**Which of the crystals of space group P6_3/mmc that contain carbon has the density I want?**

I had 17 crystals of space group P6_3/mmc that contain carbon and wanted one with a density of 7.596 g/cm³, give or take 0.300 g/cm³. Using SevenNet-l3i5 in SevenNet, I calculated the density for one candidate after another. The table gives the mean atomic mass of each candidate, which I knew beforehand:

| candidate | mean atomic mass (u) |
|---|---|
| Zr2Al3C4 | 35 |
| Ti2GeC | 45 |
| Ti3SiC2 | 33 |
| Cr2AlC | 36 |
| Nb2AsC | 68 |
| V2AlC | 35 |
| Ti2AlC | 34 |
| Ta3SiC2 | 99 |
| Nb3AlC2 | 55 |
| V2SnC | 58 |
| Hf2Al3C4 | 54 |
| Hf3Al3C5 | 61 |
| Nb4InC3 | 65 |
| Cr2GeC | 47 |
| Hf2InC | 121 |
| C | 12 |
| Zr3Al3C5 | 38 |

In earlier results for crystals of space group P6_3/mmc that contain carbon, a higher mean atomic mass is mostly paired with a higher density. I used that pattern to decide which candidate to try.

I started with Hf3Al3C5, which gives 8.508 g/cm³. Since the value is too high, I chose Hf2Al3C4, with a mean atomic mass of 54 u, which is lower. The result is 7.555 g/cm³. That meets the target of 7.596 g/cm³, so this crystal is the one.